The pressure at which HfPbSO2 (P4/mmm) reaches a target mean nearest-neighbour distance

We look for the pressure that brings the mean nearest-neighbour distance of HfPbSO2 (P4/mmm) to 2.2862 Å within 0.0020 Å, using PET-OMAD-S in UPET. Only 0, 2.5, 5, 7.5 and 10 GPa are available as settings for the runs.

We begin with 0 GPa. The result is 2.3135 Å. The current result is too high. We use the fact that pressure usually brings the atoms closer together and choose 2.5 GPa as the next setting. This run gives 2.2998 Å.

The linear estimate from the last two runs points to about 5.0 GPa. We run at 5 GPa, the closest available setting, and obtain 2.2870 Å. That is close enough to the target 2.2862 Å, and the search ends. It takes three runs in total.